# Solution: choosing among crystals of four elements by density of states near the Fermi level

Here the candidates are 12 crystals of four elements, and the target is a density of states near the Fermi level of 0.095 states/eV per atom within 0.007 states/eV per atom. We compute it with r2SCAN+D4 in VASP 6.6.1 for one crystal at a time. We did not relax the structures again, since they had already been relaxed with PBEsol.

The following table gives the known mean atomic mass of each candidate.

| candidate | mean atomic mass (u) |
|---|---|
| CaLi4MgSi2 (R3m) | 18.54 |
| AlGaAsN (P3m1) | 46.41 |
| NaAuH2O2 (Pm) | 42.33 |
| GaInSbP (P3m1) | 84.32 |
| NaAgH2O2 (Pm) | 27.48 |
| InCuH2O2 (C2) | 35.40 |
| Ga2InSbN2 (Imm2) | 67.34 |
| GaIn2SbAs2 (P3m1) | 95.16 |
| BaSrCuO3 (Imm2) | 56.08 |
| Cs2LiGaI6 (P4/mmm) | 110.39 |
| AlInSbAs (R3m) | 84.62 |
| Bi2I2NCl (P-4m2) | 120.20 |

In earlier work on crystals of four elements, crystals with a higher mean atomic mass mostly had a higher density of states near the Fermi level. We rely on this trend, within crystals of four elements, to pick the next candidate. For BaSrCuO3, the first crystal we calculate, the density of states near the Fermi level is 0.115 states/eV per atom. That is too high, so the next candidate has a lower mean atomic mass: AlGaAsN, with 46.41 u. It gives 0.093 states/eV per atom. That makes it the crystal we set out to find.